Finding the share of Be replaced by Mg that gives BeTe (zinc blende) a target maximum zone-centre vibration frequency

The aim is to find the share of Be replaced by Mg at which BeTe (zinc blende) has a maximum zone-centre vibration frequency of 474 cm⁻¹ (tolerance 10 cm⁻¹). Calculations were run with SevenNet-l3i5+D3(BJ) in SevenNet 0.13.0. The available settings are limited to 0, 25, 75 and 100 %.

The first run, at 75 %, gives 352 cm⁻¹. As the result falls short of the target and one run cannot indicate the way to go, a further calculation is done at 25 %, with a result of 442 cm⁻¹. The last two runs, joined by a straight line, point to about 7 %. Taking the nearest available setting, 0 %, gives 493 cm⁻¹. The settings 0 % and 25 % are adjacent, and their results bracket 474 cm⁻¹. Neither is close enough, so no setting is accepted. The nearest result is 493 cm⁻¹, from 0 %, and a straight line between the two points crosses the target at about 9 %.